The density of Ge2Sn2Se3S (Pm) should come to 5.65 g/cm³, within 0.03 g/cm³. I search over the pressure, with rev-vdW-DF2 in VASP 6.6.1. Only 0, 1.5, 3 and 4.5 GPa can be computed, so I stay with those.

I begin with 0 GPa and get 5.42 g/cm³.

Current result: too low. Because pressure raises the density, the next setting is 1.5 GPa. It gives 5.67 g/cm³.

This is close enough to 5.65 g/cm³. The search ends after two runs.